Share of Bi replaced by Sb needed for a chosen lattice parameter c in Bi6Te5Se (P3m1)

This search uses LDA in CP2K 2026.2 to find out at which share of Bi replaced by Sb the lattice parameter c of Bi6Te5Se (P3m1) comes to 23.5031 Å, within 0.0200 Å. For this, the options are 0, 16.7, 66.7, 83.3 and 100 %, with nothing outside that list.

Run one is at 83.3 % and comes out at 23.1845 Å.

This is too low, and the right direction is not yet known. At 100 %, the second run gives 23.1244 Å.

Since the last step made things worse, we switch to 66.7 %, on the opposite side. The result is 23.2581 Å.

Using a straight line through the two latest runs, the estimate is about 6 %. The nearest setting available is 0 %. Result: 23.5123 Å.

This result is within tolerance, and the search is done.